Calculations with BLYP+D3(BJ)+SOC in the unnamed plane-wave code are used to find the share of Te replaced by Se at which CdTe (zinc blende) has a volume per atom of 33.11 Å³, to within 0.30 Å³. The choice is limited to 0, 25, 50, 75 and 100 %, because runs were possible only at these settings.

The search begins at 50 %, and the result there is 31.45 Å³. This is too low, and one run does not show which way to go, so a second run is made at 0 %. It gives 34.52 Å³. A straight line through the last two runs reaches the target at about 23 %. The nearest available setting is 25 %, which gives 32.96 Å³. The result lies close enough to 33.11 Å³ to count as a match, and the search stopped here.

The table below lists all runs described above, in the order in which they were made.

```
share replaced (%)  volume per atom (Å³)
50                                 31.45
0                                  34.52
25                                 32.96
```